This section looks for the biaxial strain in the (0001) plane that gives BaZrB2O6 (R-3) a minimum direct gap of 4.0 eV, allowing a tolerance of 0.1 eV. The calculations were carried out with optB88-vdW in VASP. Before these calculations, the structures were relaxed using a different method, PBEsol. Because the available runs cover just -2, -1, 0, +1 and +2 %, the question can only be answered to the resolution of these settings.

Starting at +1 % gives a value of 4.2 eV.

The value is above the target, but with only one result the direction is unclear, so I tried +2 % next, which gives 4.0 eV. This lies close enough to the target of 4.0 eV, and the search was therefore stopped after two runs.